This study searches for the share of Ge replaced by Si that brings the density of BaGeO3 (P2_12_12_1) to 4.44 g/cm³, to within 0.03 g/cm³, using rigid-ion Morse calculations in LAMMPS 22 Jul 2025. Runs can be performed at 0, 25, 50, 75 and 100 %, and at no settings in between.

At 0 %, the first calculation gives a value of 4.86 g/cm³. The opening run sat at one end of the available settings, and the value it produced was too high. The remaining candidates all lie on one side, so 25 % comes next. Its result is 4.73 g/cm³. A linear estimate from the last two results places the target near 81 %, so the next run is at 75 %, the closest available setting. It yields 4.45 g/cm³. The value is close enough to the target, and the search ends after three runs.